## Finding the pressure that gives CoNi (P4/mmm) the wanted mean nearest-neighbour distance

We want to find the pressure at which CoNi (P4/mmm) has a mean nearest-neighbour distance of 2.4374 Å, within 0.0030 Å. The runs are done with SevenNet-0 in SevenNet. Keep in mind that calculations are available only at 0, 5, 10 and 15 GPa, so the answer has to be one of these settings.

At 0 GPa, the first calculation yields 2.4631 Å. So far the result is too high. Recall that pressure usually brings the atoms closer together. Following that, we try 10 GPa next and obtain 2.4211 Å. A linear estimate from the last two points puts the target near 6.1 GPa. We take the closest setting, 5 GPa, and obtain 2.4386 Å. That is within the tolerance, which ends the search after three runs.

Below, the runs described above are listed in the order in which they were carried out.

\begin{tabular}{lr}
\hline
pressure (GPa) & mean nearest-neighbour distance (Å) \\
\hline
0 & 2.4631 \\
10 & 2.4211 \\
5 & 2.4386 \\
\hline
\end{tabular}